### Searching oxygen vacancies in crystals that contain oxygen for a target defect formation energy

Search over 16 oxygen vacancies in crystals that contain oxygen. Target defect formation energy: 5.983 eV within 0.200 eV. Each candidate is a separate PBEsol calculation in the unnamed code.

For each candidate, the maximum shift of a host atom is already known from earlier calculations. The values are:

| candidate | crystal structure | defect | max. shift of a host atom (Å) |
|---|---|---|---|
| V2CuO6 | P-1 | O vacancy (site 3 of 3), cell of 35 atoms | 0.560 |
| MgV2O6 | Amm2 | O vacancy (2-fold site), cell of 35 atoms | 0.485 |
| Al2Ga2SnO8 | C2/m | O vacancy (site 3 of 4), cell of 38 atoms | 0.190 |
| Ba3FeBi2O9 | P-3m1 | O vacancy (next to 2 Bi), cell of 29 atoms | 0.475 |
| Ba2ZrTiO6 | Fm-3m | O vacancy, cell of 39 atoms | 0.098 |
| Mg5Zn2O7 | C2/m | O vacancy (next to 3 Mg and 3 Zn), cell of 55 atoms | 0.412 |
| CaCdBi4O12 | Pm | O vacancy (site 6 of 8), cell of 35 atoms | 0.490 |
| Th2CeO6 | Immm | O vacancy (next to 2 Ce and 2 Th), cell of 35 atoms | 0.201 |
| GeBi2O5 | Cmc2_1 | O vacancy (1-fold site), cell of 31 atoms | 0.238 |
| K3NbO8 | I-42m | O vacancy (3-fold site), cell of 23 atoms | 0.760 |
| Zr2HfTiO8 | C222 | O vacancy (next to 1 Ti and 2 Zr), cell of 35 atoms | 0.099 |
| LiH3C3N3ClO3 | R3m | O vacancy, cell of 27 atoms | 0.197 |
| Mg2GeSnO6 | R3 | O vacancy (site 2 of 2), cell of 39 atoms | 0.152 |
| BaTiO3 | P4mm | O vacancy (next to 1 Ti), cell of 29 atoms | 0.322 |
| BaSr2Ti3O9 | P-3m1 | O vacancy (site 2 of 2), cell of 29 atoms | 0.167 |
| InCu7O4 | C2/m | O vacancy (3-fold site), cell of 23 atoms | 0.559 |

Known trend for oxygen vacancies in crystals that contain oxygen: as maximum shift of a host atom rises, defect formation energy mostly falls. The choice of candidates follows this. The O vacancy in GeBi2O5 is calculated first. It gives 2.884 eV. The result is below the target. The O vacancy in Zr2HfTiO8 has a smaller maximum shift of a host atom (0.099 Å) and is tried next. It gives 5.973 eV. This is the crystal the search was for. The search ends.